The aim is to find, among 12 films with (001) faces, a crystal whose ionisation energy is 6.41 eV to within 0.10 eV. Candidates were calculated one after another using PBEsol in VASP.

The table below gives, for each candidate, the mean nearest-neighbour distance obtained in earlier calculations.

\begin{tabular}{lrrr}
\hline
candidate & crystal structure & film & mean nearest-neighbour distance (Å) \\
\hline
Ta2O5(001) & C2/c & 13.4 Å & 1.880 \\
Sb2O3(001) & Pccn & 5.4 Å & 1.989 \\
Mg2ZnO3(001) & C2/m & 11.3 Å & 2.039 \\
Sc2AlN3(001) & I4/mmm & 13.0 Å & 2.063 \\
MgGeO3(001) & C2/c & 10.2 Å & 1.793 \\
HfTiO4(001) & C2/m & 6.5 Å & 1.889 \\
LiScTe4(001) & P2\_1/c & 7.0 Å & 2.809 \\
CaMoO4(001) & I4\_1/a & 8.5 Å & 1.874 \\
KCl(001) & rock salt & 18.7 Å & 3.111 \\
ZnS(001) & P4\_2/mnm & 3.8 Å & 2.190 \\
BaLaScHfO6(001) & – & 9 Å, Sc at the surface & 2.113 \\
ScAlN2(001) & I4\_1/amd & 4.2 Å & 2.047 \\
\hline
\end{tabular}

In earlier results for films with (001) faces, crystals with a larger mean nearest-neighbour distance have mostly shown a lower ionisation energy. This observation is used to choose among the candidates.

The first candidate is KCl(001), whose ionisation energy comes out as 6.25 eV. The next candidate is LiScTe4(001), selected for its smaller mean nearest-neighbour distance of 2.809 Å, since the previous value was too low. Its result is 4.86 eV. With LiScTe4(001), the result departed from the target despite the rule of thumb. Other factors besides the mean nearest-neighbour distance evidently play a part, and the search goes on. As the result falls short of the target, the search moves to a smaller mean nearest-neighbour distance. The next candidate, BaLaScHfO6(001) (2.113 Å), yields 5.87 eV. To raise the result, a candidate with a smaller mean nearest-neighbour distance is needed. Mg2ZnO3(001), at 2.039 Å, gives 5.63 eV. Against the rule of thumb, Mg2ZnO3(001) takes the result further from the target. This indicates that the mean nearest-neighbour distance does not account for everything, and the search is continued. The next candidate is MgGeO3(001), selected for its smaller mean nearest-neighbour distance of 1.793 Å, since the previous value was too low. Its result is 6.35 eV. MgGeO3(001) meets the target with 6.35 eV.